**Formation energy among crystals of space group P3m1**

Exercise: which of 14 crystals of space group P3m1 has a formation energy of -0.535 eV/atom, within 0.100 eV/atom? The formation energy is calculated one candidate at a time with AM05 in SIESTA. The candidates and their known mean atomic masses:

| candidate | mean atomic mass (u) |
|---|---|
| AgSbSe2 | 96.89 |
| In2PN | 68.66 |
| TiSi3O8 | 21.68 |
| ZnHg2Te3 | 141.56 |
| Zn3CdO4 | 46.57 |
| CdZnS2 | 60.48 |
| Zn4Se3S | 66.31 |
| LiMgGa2Ge2 | 52.66 |
| RbTlSnF6 | 58.06 |
| Cd6Se5S | 91.78 |
| ZrSi3O8 | 25.29 |
| RbAu3PBr | 131.21 |
| Li3LaAsP | 44.27 |
| W2MoN3 | 84.28 |

The choice is guided by a trend seen in earlier results for crystals of space group P3m1: a higher mean atomic mass mostly comes with a higher formation energy.

A first calculation, for AgSbSe2, yields a formation energy of 0.013 eV/atom. The value exceeds the target, so the choice moves to a lower mean atomic mass. W2MoN3 (84.28 u) gives -0.363 eV/atom. The line through the two most recent results reaches the target near a mean atomic mass of 78.51 u. We take In2PN (68.66 u) and obtain 0.036 eV/atom. Contrary to the expected trend, In2PN lies further from the target. The mean atomic mass alone does not decide the outcome, and we proceed. Since the value is too high, the next candidate is Zn3CdO4, whose mean atomic mass is lower (46.57 u). Result: -1.398 eV/atom. Drawing a straight line through the last two points gives a target mean atomic mass of about 59.86 u. The candidate closest to this is CdZnS2, with 60.48 u. It yields -0.643 eV/atom. From the last two results, a linear estimate gives a mean atomic mass of roughly 62.47 u. Among the candidates left, Zn4Se3S is nearest with 66.31 u. The result is -0.616 eV/atom. Since this agrees with the target -0.535 eV/atom, the crystal sought has been found.